For TaNbRu2 (P4mm), we look for the pressure at which the lattice parameter c equals 27.0721 Å to within 0.0100 Å. Each run uses PBEsol in the unnamed plane-wave code. Calculations can be done at 0, 2, 4 and 8 GPa only, which sets the resolution of the answer.

At 8 GPa, the first result is 26.8630 Å. Setting 2 GPa is tried next and gives 27.0682 Å. The choice follows from the last result being too low, since pressure usually shortens the lattice parameters. This is within the tolerance, so the search stops here.